Task: find the pressure at which AlHgO2 (R-3m) has a Fermi velocity of 3.92 ×10⁵ m/s ± 0.02 ×10⁵ m/s, using PBE in SIESTA 5.4.2. The calculations use structures relaxed previously with PBEsol. No setting other than 0, 2, 4 and 8 GPa can be run.

The run at 2 GPa comes first and returns 3.67 ×10⁵ m/s. Too low. With a single point the direction is unknown, so we try 4 GPa, which gives 3.75 ×10⁵ m/s.

The linear estimate from the last two runs is about 8.2 GPa, so the next run is at 8 GPa, the closest available setting: 3.91 ×10⁵ m/s. That meets the target 3.92 ×10⁵ m/s within the tolerance. Search complete after three runs.